# Matching a wanted maximum zone-centre phonon frequency without LO shift among crystals of space group Pbcn

The task: find, among 13 crystals of space group Pbcn, a crystal whose maximum zone-centre phonon frequency without LO shift comes within 10 cm⁻¹ of 905 cm⁻¹. The unnamed code computes one candidate after the other with PBEsol.

The following table collects the mean nearest-neighbour distance of each candidate, as known from earlier calculations.

| candidate | mean nearest-neighbour distance (Å) |
|---|---|
| SnS2 | 2.5287 |
| MgH2 | 1.9045 |
| LaSbO4 | 2.0467 |
| W2C | 2.0956 |
| SnO2 | 2.0412 |
| ZnTe2O5 | 1.9230 |
| HfO2 | 2.0323 |
| TaAlO4 | 1.8897 |
| NbAlO4 | 1.8868 |
| SiO2 | 1.7686 |
| In2O3 | 2.1433 |
| TiO2 | 1.8671 |
| GeO2 | 1.8759 |

Among crystals of space group Pbcn, a larger mean nearest-neighbour distance mostly goes with a lower maximum zone-centre phonon frequency without LO shift, according to earlier results. The search uses this to pick its next candidate.

1. We begin with In2O3, which gives 598 cm⁻¹.
2. To raise the value, we try TaAlO4, with a mean nearest-neighbour distance of 1.8897 Å, which is smaller. It returns 852 cm⁻¹.
3. Drawing a straight line through the latest two points, we expect the target at a mean nearest-neighbour distance of about 1.8368 Å. TiO2, with 1.8671 Å, is the nearest choice and returns 806 cm⁻¹.
4. Against expectation, TiO2 takes the result further from the target. The mean nearest-neighbour distance clearly does not settle everything, and the search goes on. Since the value lies below the target, we choose SiO2 for its smaller mean nearest-neighbour distance, 1.7686 Å. Its result is 902 cm⁻¹.

This is the crystal the search is after, found after four runs.